## Screening crystals of space group P3m1 for a target density

Which of 12 crystals of space group P3m1 reaches a density of 8.9 g/cm³ within 0.2 g/cm³? We answer this by calculating each candidate in turn with rev-vdW-DF2 in VASP.

The following table lists the mean atomic mass, known beforehand for every candidate.

| candidate | mean atomic mass (u) |
|---|---|
| SiPb4C3 | 111.6 |
| Ti2NbSe4S2 | 63.2 |
| ZnSnPbS3 | 81.2 |
| W3MoTe4Se4 | 122.8 |
| MoSnSeS3 | 65.0 |
| Al4B2As3N3 | 33.0 |
| ReMoSn2Se8 | 95.9 |
| FeSnN2 | 50.6 |
| GaInGe2S5 | 54.5 |
| Si3GeSn2C4 | 44.2 |
| Ge3Sn3Pb5C5 | 104.4 |
| Zr2Ge2SnC | 76.4 |

Among crystals of space group P3m1, a higher mean atomic mass mostly goes with a higher density, according to earlier results. The search uses this to pick the next candidate.

For Ti2NbSe4S2, the first candidate, we obtain a density of 5.1 g/cm³. The value falls short, so we move to W3MoTe4Se4, with a higher mean atomic mass of 122.8 u. It returns 8.9 g/cm³. That meets the target of 8.9 g/cm³: W3MoTe4Se4 gives 8.9 g/cm³, after two runs in total.